**Matching a target volume per atom among crystals of space group P4/mmm**

The aim is to find, among 13 crystals of space group P4/mmm, one whose volume per atom is 22.80 Å³ within 0.70 Å³. Candidates are done one at a time, with r2SCAN+rVV10 in VASP.

Known beforehand is the mean atomic mass of every candidate:

```
candidate  mean atomic mass (u)
Sn2TeSe                     111
Cu2ClF                       45
InSb                        118
NbMo                         94
LaLuAl2O6                    46
NiMo                         77
GeSnSe2                      87
Ge2TeSe                      88
YAlAs2                       66
Pb2TeSe                     155
Na2ClF                       25
SrMgS2                       44
Mg2SeS                       40
```

The candidates are crystals of space group P4/mmm. In earlier results for such crystals, a higher mean atomic mass mostly went with a larger volume per atom. This rule guides the search.

1. The first calculation, for Pb2TeSe, gives 31.67 Å³.
2. This is above the target. A candidate with a lower mean atomic mass is needed, and Sn2TeSe (111 u) is chosen. It gives 29.32 Å³.
3. The result lies above the target. Next is YAlAs2, with a lower mean atomic mass of 66 u. It gives 22.15 Å³.

Its value meets the target of 22.80 Å³. This is the crystal that was looked for.